### Biaxial strain in its plane needed for a chosen work function in ReWSe4 (single layer)

We looked for the biaxial strain in its plane at which the work function of ReWSe4 (single layer) comes to 5.049 eV, allowing a tolerance of 0.009 eV. Each run used r2SCAN in VASP. Calculations are available only at the following settings: 0, +1.2, +2.4 and +3.6 %.

A first calculation at 0 % yields 4.870 eV. The first run sat at one end of the available settings and its value came out too low. That leaves only the settings on one side, so the next run uses +1.2 %, which gives 4.948 eV. A straight line through the last two runs reaches the target at about +2.8 %. The nearest available setting is +2.4 %, which gives 5.003 eV. From the last two runs, a linear estimate places the target at about +3.4 %. At +3.6 %, the closest available setting, the result is 5.048 eV. This is within the tolerance of the target, so the search stops here after four runs.